## Screening crystals of space group R-3c that contain oxygen for a target value of band gap

This section follows a search among 8 crystals of space group R-3c that contain oxygen for a band gap of 1.9 eV, within 0.1 eV, in which the candidates are calculated one at a time with PBEsol in FLEUR MaX-R8.1. The geometries on which these values rest were obtained earlier by relaxation with r2SCAN. For guidance we have the mean atomic mass of each candidate, which is known in advance and given in the following table.

| candidate | mean atomic mass (u) |
|---|---|
| Al2O3 | 20 |
| YAlO3 | 33 |
| Ga2O3 | 37 |
| La2O3 | 65 |
| ScAlO3 | 24 |
| LaCoO3 | 49 |
| LaAlO3 | 43 |
| TaAgO3 | 67 |

Earlier results for crystals of space group R-3c that contain oxygen show that those with a higher mean atomic mass mostly have a smaller band gap. This guides the choice among the candidates. For the first candidate, La2O3, the band gap is found to be 3.6 eV. Being too high, this points towards a higher mean atomic mass. The candidate TaAgO3, with a mean atomic mass of 67 u, gives 1.9 eV. With this value inside the tolerance, the crystal in question has been found.